The goal is to find the share of Pb replaced by Ge at which the mean nearest-neighbour distance of PbSe (rock salt) comes to 2.79 Å, give or take 0.01 Å. The tool for this is PET-OMAD-S, run in UPET 0.3.1. Runs were possible at a fixed set of values, namely 0, 25, 50, 75 and 100 %.

We start at 0 %. The result is 3.05 Å.

Starting at one end of the range gave a value above the target. The search can now only go in one direction. It continues with 25 %. The result there is 3.00 Å.

The value moved toward the target but did not reach it. The next run, at 75 %, goes further. It gives 2.87 Å.

The step helped, but it fell short. We go further, to 100 %. There the value is 2.78 Å.

The value falls within the tolerance. With four runs, the search is complete.